# Which of the crystals that contain manganese has the wanted density?

Which of 15 crystals that contain manganese has a density of 13.645 g/cm³, within 0.300 g/cm³? We calculate the density with LDA in GPAW 26.7.0, one candidate at a time. We already have the mean atomic mass for each crystal, as follows.

| candidate | structure | mean atomic mass (u) |
|---|---|---|
| Mn2P2O7 | C2/m | 26 |
| MnZn3Be3Co | P-4m2 | 42 |
| TaMnGe4 | C2/m | 88 |
| Mn9Fe2Pt | P4/mmm | 67 |
| TaMnAlRu | F-43m | 91 |
| Mn3Pd3Si2Ge | P-6 | 68 |
| Mn3FeSi4 | R3 | 42 |
| MnCoSb | half-Heusler | 79 |
| Mn4Hg3Pd | Im-3m | 116 |
| MnFe3B2 | Fmm2 | 41 |
| MnSi2 | I4/mcm | 37 |
| Y2MnNiO6 | P-3m1 | 39 |
| Mn3Pd3SiGe2 | P-62m | 73 |
| MnAlPd2 | Heusler | 74 |
| MnAu2Sn | Heusler | 142 |

The choice is guided by earlier results for crystals that contain manganese, in which a higher mean atomic mass mostly goes with a higher density.

The search begins with MnCoSb, for which the density is 8.647 g/cm³. The value is too low. MnAu2Sn, whose mean atomic mass is higher at 142 u, comes next and gives 13.538 g/cm³. This matches the target of 13.645 g/cm³ within the tolerance, so this crystal is the one we were looking for, found after two runs.